The task here is to pick out, from 8 crystals of space group I-42d that contain phosphorus, one with an elastic constant C44 of 35.82 GPa to within 0.90 GPa. The elastic constant C44 is calculated one crystal after another, using r2SCAN in VASP 6.6.1.

For each candidate, the formation energy from earlier calculations is as follows.

```
candidate,formation energy (eV/atom)
CdSiP2,-0.283
CuPN2,-0.333
CdPbP2,0.017
CdSnP2,-0.170
MgGeP2,-0.400
MgSiP2,-0.526
MgPbP2,-0.216
CdGeP2,-0.162
```

The choice leans on earlier results for crystals of space group I-42d that contain phosphorus, where a higher formation energy has mostly meant a lower elastic constant C44. Starting with MgSiP2, the calculated elastic constant C44 is 57.47 GPa. Too high. Going to a higher formation energy, I picked MgGeP2 (−0.400 eV/atom), which gives 51.34 GPa. That's too high, so next is a crystal with a higher formation energy: CuPN2, at −0.333 eV/atom. It gives 138.40 GPa. Against the rule of thumb, CuPN2 moved away from the target. Formation energy is a guide, not the whole story. To bring the value down, CdPbP2 is calculated (formation energy 0.017 eV/atom, higher): 36.34 GPa. This crystal fits the target of 35.82 GPa. The search ends here.